Among 10 crystals that contain antimony, we seek one whose density equals 5.17 g/cm³ within 0.10 g/cm³, evaluating the candidates one after another with r2SCAN in GPAW 26.7.0.

For each candidate, the mean atomic mass is already available, as shown in the following table.

```
candidate              mean atomic mass (u)
LiMgSb (half-Heusler)                    51
CsNa2Sb (Heusler)                        75
AlGaIn2Sb4 (Cm)                         102
AlCdSbS (R3m)                            73
AlIn3Sb2As2 (C2)                         96
Al5Sb4As (Cm)                            70
Ag3SbO4 (P-43n)                          64
In2Ni6BiSb (Pmm2)                        91
LiSbS2 (P3m1)                            48
NiSb (P6_3/mmc)                          90
```

Among crystals that contain antimony, a higher mean atomic mass has mostly gone with a higher density in earlier results, which helped direct the search.

1. Starting with In2Ni6BiSb, the calculated density is 9.61 g/cm³.
2. With the result too high, the search moves to LiSbS2, whose mean atomic mass of 48 u is lower, and obtains 3.11 g/cm³.
3. The straight line through the last two points reaches the target at a mean atomic mass near 62 u, and Ag3SbO4, whose mean atomic mass of 64 u is closest among those left, yields 6.84 g/cm³.
4. A linear estimate from the last two results places the target near a mean atomic mass of 57 u, so we take LiMgSb, the closest remaining candidate at 51 u, which yields 3.99 g/cm³.

After four runs, no untried candidate remains with a mean atomic mass between 51 u and 64 u, which is the interval where the results and the guiding rule place the wanted crystal. Of the crystals computed, LiMgSb came closest, with 3.99 g/cm³.